Which of 12 crystals of space group I-42m that contain arsenic has a minimum optical phonon frequency of 82.26 cm⁻¹, within 1.00 cm⁻¹? The minimum optical phonon frequency is calculated for one candidate at a time, with PET-OMAD-S in UPET 0.3.1.

The table lists the bulk modulus of each candidate, taken from earlier calculations.

| candidate | bulk modulus (GPa) |
|---|---|
| AlIn3As4 | 56 |
| GaAl3As4 | 66 |
| In4SbAs3 | 51 |
| In4As3P | 55 |
| Ga4SbAsP2 | 66 |
| Al4Sb3As | 54 |
| Ga4SbAs2P | 63 |
| Ag3AsS4 | 62 |
| Al4SbAs3 | 62 |
| AlGa2InAs4 | 61 |
| Al4SbAs2P | 66 |
| In4SbAsP2 | 54 |

Earlier results indicate that, for crystals of space group I-42m that contain arsenic, the minimum optical phonon frequency is mostly higher where the bulk modulus is higher. The choice of candidates follows this pattern.

First in line is Ag3AsS4, with a calculated value of 23.39 cm⁻¹.

Too low. A higher bulk modulus should help, so GaAl3As4 (66 GPa) comes next and yields 82.84 cm⁻¹.

That matches the target of 82.26 cm⁻¹, so this is the crystal that was sought.